# Finding the biaxial strain in the (110) plane that gives ZnS (zinc blende) its desired strain normal to the plane

The aim here is to find the biaxial strain in the (110) plane at which ZnS (zinc blende) attains a strain normal to the plane of 1.0 %, to within 0.2 %. The answer comes from calculations with Stillinger-Weber, run in LAMMPS. Within this study, a crystal can be computed at -1.5, -0.75, +0.75 and +1.5 % only.

At +0.75 %, the starting point, the calculation returns -0.8 %. It is well established that a crystal that is stretched in a plane usually gets thinner across it. As the current result was too low, the setting -1.5 % was the sensible next choice, and it returned 1.9 %. Drawing a straight line through the last two points places the target near -0.75 %. The run is made at -0.75 %, the nearest possible setting, and returns 0.9 %. That is close enough to the target of 1.0 %, so the search stops after three runs.